### Finding the thickness of a film with (10-10) faces that gives MgTe (wurtzite) its wanted mean nearest-neighbour distance

This search asks at which thickness of a film with (10-10) faces MgTe (wurtzite) reaches a mean nearest-neighbour distance of 2.7450 Å, within 0.0020 Å. MACE with MACE-MPA-0 supplies the values. Only the settings 4, 8, 12 and 16 Å are available for a run, and the search stays within them.

A first run at 4 Å returns 2.7355 Å. The search starts at the end of the available range, but the value there is too low. As a result, every remaining candidate lies on one side, and 12 Å comes next. It yields 2.7650 Å. The target falls between the values at 4 Å and 12 Å. We therefore choose 8 Å, between the two, and get 2.7457 Å. This meets the target of 2.7450 Å within the tolerance, after three runs in total.

The next table sums up the runs in the order in which the text describes them.

```
thickness (Å)  mean nearest-neighbour distance (Å)
4                                           2.7355
12                                          2.7650
8                                           2.7457
```